### Finding the biaxial strain in its plane at which NbCoTe2 (single layer) reaches a given film height

The target is a film height of 4.70 Å for NbCoTe2 (single layer), within 0.01 Å, and the setting to find is the biaxial strain in its plane. The runs used PBEsol in the unnamed code. The setup allows runs at -2, -1, 0, +1 and +2 % and at no other settings.

At 0 %, the first run gives 4.67 Å. This is below the target, and the direction is not yet known. A second run at +1 % gives 4.63 Å.

A straight line through the last two runs reaches the target at about -0.8 %. The nearest available setting is -1 %, which gives 4.70 Å. This lies within the tolerance of the target, which ends the search.

For reference, the full list of runs, oldest first:

| strain (%) | height (Å) |
|---|---|
| 0 | 4.67 |
| 1 | 4.63 |
| -1 | 4.70 |